Calculations with LDA+U in SIESTA 5.4.2 are used to search 12 crystals that contain calcium for one with a band gap of 1.0 eV, within 0.1 eV. Only one candidate is calculated at a time.

The table below lists the volume per atom of the candidates, taken from earlier calculations.

| candidate | volume per atom (Å³) |
|---|---|
| BaCaTiO4 (I4mm) | 13.45 |
| CaMnC2O6 (R-3) | 10.62 |
| Ca2ZrTiO6 (P4/mmm) | 12.39 |
| Ca3TiO5 (I4/mcm) | 12.38 |
| CaZnC2O6 (R-3) | 10.18 |
| CaHfPb2O6 (P4mm) | 14.30 |
| CaMgC2O6 (R-3) | 10.19 |
| SrCaTiSnO6 (Pmmm) | 12.26 |
| CaZrPb2O6 (P4mm) | 14.52 |
| Ca3Ti2SnO9 (Cmmm) | 11.82 |
| Ca2TiPbO6 (I4/m) | 12.28 |
| SrCaTiPbO6 (I-4) | 12.60 |

Among crystals that contain calcium, a larger volume per atom has mostly been found to go with a smaller band gap. The choice of candidates is guided accordingly.

Ca2ZrTiO6 is calculated first. The result is 2.0 eV. The value lies above the target. A candidate with a larger volume per atom is therefore needed, and CaHfPb2O6, with 14.30 Å³, is calculated, giving 1.0 eV. Since the target of 1.0 eV is met within the tolerance, this crystal is taken as the answer.